## Which of the crystals of space group P6_3mc has the wanted minimum optical phonon frequency: work so far

We are looking for a crystal among 9 crystals of space group P6_3mc whose minimum optical phonon frequency is 26 cm⁻¹, to within 3 cm⁻¹. Each candidate is calculated with HSE06 in the unnamed plane-wave code, one after the other.

For each candidate we already know the mean atomic mass, as shown below.

```
candidate  mean atomic mass (u)
YAlCO                        36
YScCO                        40
YInCO                        58
SiC                          20
SiGe                         50
YGaCO                        47
ZnS                          49
ZnTe                         96
SiSn                         73
```

A useful guide comes from earlier results for crystals of space group P6_3mc: where the mean atomic mass is higher, the minimum optical phonon frequency is mostly lower.

Our first calculation was for YAlCO. Its minimum optical phonon frequency is 107 cm⁻¹. The result is above the target, which points to a crystal with a higher mean atomic mass. Next is ZnTe (96 u), giving 27 cm⁻¹. This crystal is the one we were looking for, so the search stops here.